### InB5N6 (P-62m): setting the lattice parameter c by way of the pressure

Here the task is to find which pressure gives InB5N6 (P-62m) a lattice parameter c of 6.6203 Å, within 0.0300 Å, and rev-vdW-DF2 calculations in VASP do the work. Keep in mind, though, that runs are possible at 0, 2, 4 and 6 GPa and nowhere in between.

First we try 6 GPa. That gives 5.9743 Å. The value so far is too low, and since pressure usually shortens the lattice parameters, the next setting to try is 2 GPa, which gives 6.3168 Å.

A straight line through the last two runs reaches the target at about -1.5 GPa. The nearest setting we can use is 0 GPa, and it gives 6.6150 Å. So we have hit the target of 6.6203 Å within the tolerance, and it took three runs in total.

The following table lists each of these runs, from the first one to the last.

| pressure (GPa) | c (Å) |
|---|---|
| 6 | 5.9743 |
| 2 | 6.3168 |
| 0 | 6.6150 |